The effective electron mass of crystals of four elements: a targeted screening

Which of 13 crystals of four elements has an effective electron mass of 0.22 mₑ, within 0.02 mₑ? We calculate the effective electron mass one candidate at a time with r2SCAN in VASP. Values of the band gap from earlier calculations are available for all candidates and appear in the table that follows.

| candidate | structure | band gap (eV) |
|---|---|---|
| MgCd2HgS4 | Cm | 1.52 |
| KAlSiO4 | P31c | 5.22 |
| Cs6CuAgO2 | P-6m2 | 1.70 |
| ScTaPb2O6 | Pmm2 | 2.95 |
| Mg3Si2GeN6 | P31m | 1.41 |
| Hf2Sn2S5O3 | Cm | 0.83 |
| YAlGa6N8 | C2/m | 0.58 |
| InCu2BS4 | I-4 | 1.58 |
| CsCuMoS4 | F-43m | 1.69 |
| AlInCu2S4 | P-3m1 | 1.46 |
| Na3YZnSe4 | P-43m | 2.06 |
| YAlIn2N4 | Cmmm | 0.90 |
| CdBiS2I | C2/m | 1.90 |

Previous results for crystals of four elements suggest that their effective electron mass mostly rises with the band gap, being larger where the band gap is larger. This relation guided which candidates were tried.

The first calculation, for Cs6CuAgO2, yields 0.67 mₑ.

With the result too high, the search moves to YAlGa6N8, whose band gap of 0.58 eV is smaller, and obtains 0.22 mₑ.

That places it within the tolerance, and the search concludes after two runs.